Question: which of 12 crystals of space group I-42d reaches an effective hole mass of 1.93 mₑ, within 0.10 mₑ? I compute candidates one by one using PBEsol in VASP.

Earlier calculations supply the following minimum direct gaps for the candidates.

```
candidate,minimum direct gap (eV)
NaGaTe2,1.4
InAlN2,1.4
Mg2TiO4,4.3
GePbH2O4,4.0
ZnSnP2,0.8
SrGeH2O4,4.3
B2PN,2.2
Al2AsP,1.4
AlInAs2,0.7
AlInP2,1.6
CaGeH2O4,4.3
BeSiAs2,0.9
```

Earlier results for crystals of space group I-42d show that those with a larger minimum direct gap mostly have a larger effective hole mass. I use this to guide the choice. My first run is for BeSiAs2. The effective hole mass is 0.22 mₑ. That is too low, so I turn to a crystal with a larger minimum direct gap: GePbH2O4, at 4.0 eV. It gives 1.92 mₑ. The result is close enough to 1.93 mₑ. I take this crystal as the answer.